Which of 13 films with (11-20) faces that contain tellurium has a maximum atomic spin moment of 2.828 μB within 0.100 μB? The maximum atomic spin moment is calculated with PBEsol in VASP, one candidate at a time. The table lists the mean nearest-neighbour distance of each candidate from previous calculations.

| candidate | crystal structure | film | mean nearest-neighbour distance (Å) |
|---|---|---|---|
| CrAgTeSe(11-20) | R3m | 8.6 Å | 2.465 |
| CrFeTe2(11-20) | P-3m1 | 4.0 Å | 2.580 |
| V2Te2S(11-20) | P-6m2 | 7.5 Å | 2.410 |
| MnZnTe2(11-20) | R3m | 8.7 Å | 2.613 |
| CrPtTe2(11-20) | P-3m1 | 4.2 Å | 2.636 |
| MnPdTe2(11-20) | P-3m1 | 4.1 Å | 2.628 |
| MnTe(11-20) | NiAs type | 4.1 Å | 2.706 |
| Cr2SbTe(11-20) | P-6m2 | 4.0 Å | 2.652 |
| RbSmTe2(11-20) | R-3m | 4.6 Å | 3.158 |
| FeTe(11-20) | NiAs type | 6.0 Å | 2.509 |
| MnCdTe2(11-20) | P3m1 | 9.0 Å | 2.689 |
| MnNiTe2(11-20) | R-3m | 5.7 Å | 2.571 |
| Cr3Te2Se(11-20) | P-6m2 | 7.6 Å | 2.636 |

The choice uses the trend found earlier for films with (11-20) faces that contain tellurium: a larger mean nearest-neighbour distance mostly comes with a larger maximum atomic spin moment.

We start with MnZnTe2(11-20), whose maximum atomic spin moment comes out as 4.286 μB. Being too high, the result calls for a smaller mean nearest-neighbour distance. V2Te2S(11-20), with 2.410 Å, gives 0.904 μB. From the last two results, a straight line suggests a mean nearest-neighbour distance of about 2.525 Å. FeTe(11-20), with 2.509 Å, is nearest among the rest and gives 1.878 μB. A larger mean nearest-neighbour distance should raise the result, so CrFeTe2(11-20) (2.580 Å) is calculated next, giving 2.788 μB. This crystal matches the target of 2.828 μB within tolerance and is the one sought, found after four runs.